# Finding the biaxial strain in the (010) plane that gives Al3Ga2InN6 (Cm) a chosen band gap

The task is to find the biaxial strain in the (010) plane at which Al3Ga2InN6 (Cm) has a band gap of 2.24 eV, give or take 0.03 eV. We use PBE in Quantum ESPRESSO 7.5 and try one setting after another. Only -2.4, -1.2, 0, +1.2 and +2.4 % are available as settings for the runs, and any answer must be chosen from among them.

A first run at 0 % gives us 1.96 eV. So far the result is too low. With only one point we do not know which way the setting should move, so a second run at -2.4 % follows, giving 2.26 eV. This is close enough to 2.24 eV to count as a match, so no further runs are needed. In total we made two runs. Interpolating between the calculated points, we estimate that the value would be exactly 2.24 eV at roughly -2.24 %.